## How the biaxial strain in the (10-10) plane must be set to reach the wanted in-plane stress in Mg2Pt (P6_222)

The in-plane stress of Mg2Pt (P6_222) is to be brought to 1.642 GPa, within 0.300 GPa, by choosing the biaxial strain in the (10-10) plane. Each run is a PBEsol calculation in VASP. Only -2, -1, +1 and +2 % may be used as settings for the runs.

At +2 % the result is 2.994 GPa.

The current result is too high. Given that more stretching needs more tensile stress, −1 % is the sensible next choice, and it yields −1.728 GPa.

A straight line through the last two runs reaches the target at about +1.1 %. The nearest available setting is +1 %, which gives 1.552 GPa.

That lies within the tolerance, and the search is complete after three runs.